## A search among crystals that contain antimony for a prescribed minimum optical phonon frequency

Which of 11 crystals that contain antimony has a minimum optical phonon frequency of 68.5 cm⁻¹, to within 2.0 cm⁻¹? To answer this, candidates are calculated one after another with PBEsol in VASP. The bulk modulus of each candidate is known from earlier calculations and is listed below.

```
candidate   structure  bulk modulus (GPa)
GaIn4Sb2P3        R3m                54.5
In4Sb3N         P-43m                53.6
In4SbAsP2       P-42m                55.9
PdSb2            Pa-3               103.2
Ga2In2SbP3       Amm2                64.5
Li4CuAuSb2        R3m                60.2
Rb2NbSbO6       Fm-3m               173.6
Ga2InSbN2        Imm2                93.0
GaTlSb2         P-4m2                42.7
In4Sb3As        P-43m                45.5
Al3Sb2P          P3m1                60.8
```

For crystals that contain antimony, earlier results indicate that the minimum optical phonon frequency is mostly higher where the bulk modulus is higher. This trend is used to choose the next candidate.

Al3Sb2P is calculated first. Its minimum optical phonon frequency is 44.3 cm⁻¹. The value is below the target. A higher bulk modulus is therefore sought, and Ga2InSbN2 (93.0 GPa) is calculated next, giving 68.1 cm⁻¹. Accordingly, this is the crystal sought, and the search is concluded.